The strain along [100] under uniaxial stress at which the volume per atom of Al2AsN (P4/mmm) comes to 13.439 Å³, within 0.020 Å³, is sought. Calculations were performed with PET-MAD-S 1.6 in UPET. No settings other than -4.5, -3, -1.5 and 0 % were considered in the calculations.

First, a run at 0 % is performed, giving 13.585 Å³.
The next run used −3 %, which gave 13.305 Å³. This setting was chosen on the side indicated by physics, since stretching a crystal usually gives it more volume and the preceding value was too high.
The target is estimated at about −1.6 % by a straight line through the two latest runs. The nearest setting that can be used is −1.5 %, and it gives 13.446 Å³.
The search ends at −1.5 %, where 13.446 Å³ meets the target. Three runs were needed.